A target formation energy among crystals that contain lead

We seek a crystal with a formation energy of −0.771 eV/atom, within 0.090 eV/atom, among 12 crystals that contain lead. Each candidate is calculated in turn with WC, using SIESTA.

The starting point is the mean nearest-neighbour distance of each candidate, taken from earlier calculations. The table lists them.

```
candidate             mean nearest-neighbour distance (Å)
NbPb2SbO6 (P4/mmm)                                 2.2091
Zr2TiPb3O9 (Pm)                                    2.0820
HgPb2Te3 (P-3m1)                                   3.1267
Pb2SO (R-3m)                                       2.7107
HfTiPb2O6 (R3m)                                    2.0935
Mg2Pb (antifluorite)                               2.9743
CaPbF4 (R-3m)                                      2.3790
La8SnPb5 (I-4)                                     3.2456
LaPb3 (Cu3Au type)                                 3.4708
PbO2 (rutile)                                      2.2026
Li2PbO2 (C2/c)                                     1.9260
Pb3Te2S (P-3m1)                                    3.1135
```

The choice among candidates rests on a trend seen earlier for crystals that contain lead. There, a higher formation energy mostly accompanies a larger mean nearest-neighbour distance.

The calculation begins with NbPb2SbO6 and yields −1.688 eV/atom.

Since the result is too low, a candidate with a larger mean nearest-neighbour distance is chosen. Pb2SO has a mean nearest-neighbour distance of 2.7107 Å and gives −0.854 eV/atom.

This is the crystal that was looked for. No further candidate needs to be examined.